Exercise: which of 9 crystals that contain sulfur has a volume per atom of 24.6 Å³, within 0.3 Å³? The volume per atom is calculated with PBE in VASP, one candidate at a time.

The table lists the known mean atomic mass of each candidate.

| candidate | mean atomic mass (u) |
|---|---|
| Be3AgS4 (Pm-3m) | 32.9 |
| SnS4 (I-43m) | 49.4 |
| TaAgS2 (P6/mmm) | 88.2 |
| PbS (Amm2) | 119.6 |
| NdBi2S3 (Cmmm) | 109.7 |
| HfGa2SeS2 (P-6m2) | 76.8 |
| NdBi2S3 (P6mm) | 109.7 |
| ZrS (P1) | 61.6 |
| SbS2 (Pnnm) | 62.0 |

Earlier results for crystals that contain sulfur show that those with a higher mean atomic mass mostly have a larger volume per atom. We use this to choose the next candidate.

For SbS2, the first candidate, we get 25.1 Å³. The value exceeds the target. Next is SnS4, with a lower mean atomic mass, namely 49.4 u. The calculation gives 24.5 Å³. This crystal meets the target of 24.6 Å³. We stop after two runs.